My target is a work function of 3.60 eV for TaNbC2 (P4/mmm), with a tolerance of 0.01 eV. I vary the thickness of a film with (110) faces and calculate each setting with PBEsol in Quantum ESPRESSO. For this question I am limited to the settings 4.4, 6.7, 8.9 and 11.1 Å, and I cannot place runs between them.

I started at 6.7 Å, which gives 3.57 eV.

This is too low. One run does not tell me which direction to go, so I made a second run at 11.1 Å, which gives 3.71 eV.

With the target bracketed by 6.7 Å and 11.1 Å, I chose 8.9 Å between them. The result is 3.60 eV.

This is within the tolerance, so I stopped the search after three runs.